## Finding the biaxial strain in the (100) plane that gives Fe3Ni3Si2 (Pmmm) a chosen volume per atom

Which biaxial strain in the (100) plane gives Fe3Ni3Si2 (Pmmm) a volume per atom of 11.280 Å³, within 0.010 Å³? To find out, we calculate the volume per atom with MACE-MPA-0 in MACE at several settings. The choice is restricted to -2, -1, 0, +1 and +2 %, since these are the only settings at which a run can be made.

The first run, at +2 %, gives 11.321 Å³. So far the value is too high. Physics gives a clear hint here: stretching a crystal usually gives it more volume. Following that hint, we move to +1 % and obtain 11.280 Å³. The run at +1 %, with 11.280 Å³, meets the target, and we stop after two runs.